The search concerns 13 crystals that contain hafnium, of which one with a band gap of 0.7 eV (within 0.1 eV) is wanted. Each band gap is calculated separately with LDA in Quantum ESPRESSO. Prior to these calculations, the structures had been relaxed with PBEsol. The mean atomic mass of each candidate is already known and is listed below.

```
candidate  structure  mean atomic mass (u)
Zr7HfO16          P1                    45
HfTiSi      P6_3/mmc                    85
HfNbSe4        P-4m2                    98
HfSi2N4          R3m                    42
HfSiC2          P3m1                    58
HfTi2NbO8       C2/m                    41
HfTiW2Mo2       Imm2                   131
Zr2Hf2N3         R3m                    83
HfO2          rutile                    70
ZrHf2SnO8         P1                    58
Zr3HfSe8        Cmmm                    90
ZrHf5N8         R-3m                    78
HfTi3O8         C222                    38
```

It is known from earlier results for crystals that contain hafnium that the band gap is mostly smaller when the mean atomic mass is higher. The search is directed accordingly.

As the first candidate, HfSiC2 is calculated, and its band gap comes out as 1.2 eV. Since the target has been exceeded, ZrHf5N8 is chosen for its higher mean atomic mass of 78 u, and it gives 0.7 eV. The target value of 0.7 eV is reached with this crystal, after two runs in total.